At which pressure does the volume per atom of TiRu (CsCl type) reach 14.288 Å³, within 0.030 Å³? Runs with r2SCAN in VASP answer this. The available settings are 0, 3, 6 and 9 GPa. No other setting can be run.

At 0 GPa, the first calculation gives 14.464 Å³. It is known that pressure lowers the volume per atom. Because the current value is too high, the next run used 3 GPa and obtained 14.280 Å³. This is within the tolerance. The search is complete after two runs. Interpolating between the runs places exactly 14.288 Å³ near 2.87 GPa.